**Finding the biaxial strain in the (0001) plane at which ZnGeN2 (R-3m) reaches a given density**

The question is at which biaxial strain in the (0001) plane the density of ZnGeN2 (R-3m) reaches 7.13 g/cm³, within 0.03 g/cm³. I answered it with PET-OMat-S calculations in UPET. We can only run the calculations at -2.4, -1.2, 0, +1.2 and +2.4 %.

The first setting is 0 %. The result is 7.00 g/cm³. The value so far is too low. Since stretching a crystal usually lowers its density, the next run was -2.4 %, which gave 7.27 g/cm³. The linear estimate from the last two runs is about -1.2 %. The closest setting available is -1.2 %, giving 7.13 g/cm³. The result is within the tolerance. The search is finished after three runs.